Runs with PBE in GPAW 26.7.0 are used to find the biaxial strain in its plane at which the band gap of CrWO6 (single layer) equals 0.84 eV within 0.01 eV. Calculations are available only at the following settings: 0, +1, +2 and +3 %.

We start at 0 % and obtain 0.93 eV. Starting at an extreme setting gave a value above the target. The remaining candidates therefore all lie on one side, and +2 % is tried next. The result is 0.88 eV. A straight line through the last two runs reaches the target at about +3.6 %. The nearest available setting is +3 %, which gives 0.84 eV. The result is close enough to the target of 0.84 eV, and the search stops here.